The question is which of 11 crystals that contain chromium has a volume per atom within 0.40 Å³ of 8.52 Å³. Calculations with PBE in VASP are made for one candidate after another.

For all candidates, the mean atomic mass is known in advance. It is listed in the following table.

| candidate | structure | mean atomic mass (u) |
|---|---|---|
| Cr3Ga2C | P4_132 | 51.2 |
| TiCrIr2B2 | P-62m | 84.3 |
| V3CrO8 | C2/m | 27.7 |
| Zn6Cr6B | Fd-3m | 55.0 |
| CrWB8 | C2/m | 32.2 |
| LaLuCrGa6 | F-43m | 87.1 |
| HfCr8B12 | Immm | 34.5 |
| CrInFeO4 | R3m | 41.0 |
| Tb7Cr4B9 | C2/m | 70.9 |
| Cr3Fe | Fm-3m | 53.0 |
| CrCdO2 | Cmmm | 49.1 |

Earlier results for crystals that contain chromium show that those with a higher mean atomic mass mostly have a larger volume per atom. This guides the choice of candidates.

The search starts with Cr3Ga2C, which gives 11.59 Å³. Since the result is too high, HfCr8B12 is chosen next for its lower mean atomic mass of 34.5 u. It yields 8.38 Å³. The result meets the target of 8.52 Å³ within the tolerance. This crystal is the one sought, and the search ends after two runs.